Among 10 crystals of space group P4/mmm, we look for a bulk modulus of 47.0 GPa, within 6.0 GPa. The bulk modulus of each candidate is calculated in turn, with MACE-MPA-0+D3(BJ) in MACE 0.3.16.

The following table gives the formation energy for each candidate, as obtained in earlier calculations.

```
candidate  formation energy (eV/atom)
LaTi2AgO6                      -2.931
Ca2ZrPbO6                      -2.492
BaTiSO2                        -2.597
SrCaHf2O6                      -3.549
Ba2ScTaO6                      -3.395
SrCaPCl                        -1.738
Ba2ZrPbO6                      -2.703
CeHfO4                         -3.662
BaSrSO                         -2.375
Sr2ZrPbO6                      -2.646
```

Earlier results for crystals of space group P4/mmm suggest a trend: a higher formation energy usually comes with a lower bulk modulus. The choice of candidates follows this trend.

The search starts at SrCaHf2O6, and the bulk modulus we obtain is 173.2 GPa. Too high. We therefore choose Ca2ZrPbO6, with a higher formation energy of -2.492 eV/atom, and obtain 145.6 GPa. That is too high, so we turn to a crystal with a higher formation energy: SrCaPCl, with -1.738 eV/atom. It gives 46.9 GPa. This crystal meets the target of 47.0 GPa within the tolerance, so it is the one we were looking for. The search took three runs.